The search covers 12 lead-doped crystals, looking for a maximum gap near the Fermi level of 1.515 eV with a tolerance of 0.090 eV. Each candidate is calculated separately with r2SCAN+rVV10 in the unnamed code. Earlier calculations provide the distance to the site's neighbours of all candidates, as summarized below.

| candidate | crystal structure | defect | mean distance to neighbours (Å) |
|---|---|---|---|
| Cu3AsS4 | Pmn2_1 | Pb-doped, cell of 32 atoms | 2.7987 |
| ZnO | zinc blende | Pb-doped, cell of 32 atoms | 2.3096 |
| Bi3SbTe5Se | Cm | Pb-doped, cell of 40 atoms | 3.1837 |
| Zn2GaAgSe4 | I-42m | Pb-doped, cell of 32 atoms | 2.7612 |
| Ca2SnO4 | Pbam | Pb-doped, cell of 28 atoms | 2.1950 |
| Ba3HfTi2O9 | Pmm2 | Pb-doped, cell of 30 atoms | 2.9059 |
| YGaO3 | P6_3cm | Pb-doped, cell of 30 atoms | 2.2605 |
| Ga2S3 | Cc | Pb-doped, cell of 30 atoms | 2.6780 |
| LaGaO3 | R-3c | Pb-doped, cell of 40 atoms | 2.2250 |
| NbInO4 | P2/c | Pb-doped, cell of 24 atoms | 2.2926 |
| ZnGeAs2 | I-42d | Pb-doped, cell of 40 atoms | 2.6640 |
| Ba2SnO4 | I4/mmm | Pb-doped, cell of 35 atoms | 2.1511 |

Among lead-doped crystals, a larger distance to the site's neighbours mostly goes with a smaller maximum gap near the Fermi level, according to earlier results. The search uses this trend to pick the next candidate.

The first candidate is Pb-doped LaGaO3, with a maximum gap near the Fermi level of 2.319 eV. Since the result exceeds the target, the next choice is Pb-doped ZnGeAs2, whose distance to the site's neighbours of 2.6640 Å is larger. It yields 0.527 eV. Joining the last two points by a straight line gives about 2.4220 Å as the distance to the site's neighbours for the target. Among those left, Pb-doped ZnO at 2.3096 Å is nearest, with a result of 1.574 eV. The search therefore ends here, with this crystal as the one sought.